The ionisation energy of films that contain phosphorus and the closest match to a target

The task is to find, among 12 films that contain phosphorus, one with an ionisation energy of 4.4 eV within 0.1 eV. Candidates are calculated one by one with PBEsol in GPAW 26.7.0. Earlier calculations give the mean nearest-neighbour distance of each candidate:

| candidate | crystal structure | film | mean nearest-neighbour distance (Å) |
|---|---|---|---|
| AgAsPI(110) | Pmm2 | 5.5 Å | 2.41 |
| Al5Sb3P2(11-20) | – | 11 Å, P at the surface | 2.48 |
| AlIn2P3(010) | Imm2 | 12.2 Å | 2.42 |
| NaLi5P2(11-20) | P3m1 | 4.3 Å | 2.47 |
| CdSnP2(11-20) | P3m1 | 8.3 Å | 2.47 |
| Al5As4P(100) | Imm2 | 4.0 Å | 2.37 |
| Ba3Zn6As4P2(101) | – | 12 Å, P at the surface | 2.62 |
| ZnP2(100) | Pna2_1 | 18.4 Å | 2.23 |
| BP(110) | zinc blende | 9.6 Å | 1.93 |
| Al3As2P(010) | Imm2 | 6.0 Å | 2.40 |
| Al5AsP4(100) | Imm2 | 5.8 Å | 2.36 |
| AlGa2As2P(11-20) | P3m1 | 8.0 Å | 2.40 |

Earlier results for films that contain phosphorus show that those with a larger mean nearest-neighbour distance mostly have a lower ionisation energy. This guides the choice among the candidates.

The search starts with AlGa2As2P(11-20), which gives 5.3 eV.

This is too high, so the next candidate has a larger mean nearest-neighbour distance: Ba3Zn6As4P2(101), at 2.62 Å. It gives 4.4 eV.

This crystal meets the target of 4.4 eV within the tolerance and is the one that was looked for.